### A crystal with a chosen density among crystals of two elements

The question is which of 13 crystals of two elements reaches a density of 5.1 g/cm³, within 0.6 g/cm³. Each candidate is calculated in turn, with LDA in SIESTA 5.4.2.

The table gives the known mean atomic mass of each candidate.

```
candidate,structure,mean atomic mass (u)
Ga2Pb,CdI2 type,115.5
CuRu3,Pmm2,91.7
MnAu,CsCl type,126.0
Ge7Sn,Amm2,78.4
SiPb2,fluorite,147.5
Ga2Au,antifluorite,112.1
PbS,zinc blende,119.6
NbTe4,P4/mcc,120.7
Ru3W,Pmmm,121.8
ZnCl2,Pnnm,45.4
AuPt7,Fm-3m,195.3
ZrPt3,Cu3Au type,169.1
BP,zinc blende,20.9
```

Guide for the search: in earlier results for crystals of two elements, the density is mostly higher where the mean atomic mass is higher.

1. ZnCl2 is calculated first. The density is 3.9 g/cm³.
2. Below the target. Next candidate: Ge7Sn, with a higher mean atomic mass of 78.4 u. Result: 5.1 g/cm³.

This is the crystal we were looking for. No further candidate is needed.